A crystal with the wanted minimum direct gap among crystals of space group P3_221

The task is to find, among 10 crystals of space group P3_221, one with a minimum direct gap of 5.089 eV within 0.100 eV. The minimum direct gap is calculated with HSE06 in VASP, candidate by candidate. All calculations use structures relaxed with r2SCAN.

The mean atomic mass of each candidate is already known:

| candidate | mean atomic mass (u) |
|---|---|
| Se | 78.97 |
| SnO2 | 50.24 |
| HgS | 116.33 |
| TiO2 | 26.62 |
| SiS2 | 30.74 |
| HgTe | 164.09 |
| S | 32.06 |
| SiO2 | 20.03 |
| HgSe | 139.78 |
| SiSe2 | 62.01 |

Earlier results for crystals of space group P3_221 show that those with a higher mean atomic mass mostly have a smaller minimum direct gap. This guides the choice.

Run 1, HgSe: 1.763 eV. Too low. We move to a lower mean atomic mass and take SnO2 (50.24 u), which gives 3.433 eV. The value falls short, so we choose a lower mean atomic mass. SiO2, with 20.03 u, gives 8.110 eV. A linear estimate from the last two results places the target near a mean atomic mass of 39.54 u. The closest remaining candidate is S, at 32.06 u, which gives 3.479 eV. Linear estimate from the last two results: mean atomic mass about 27.88 u. Nearest remaining: TiO2, with 26.62 u, giving 5.135 eV. This crystal is therefore the one looked for. Search complete after five runs.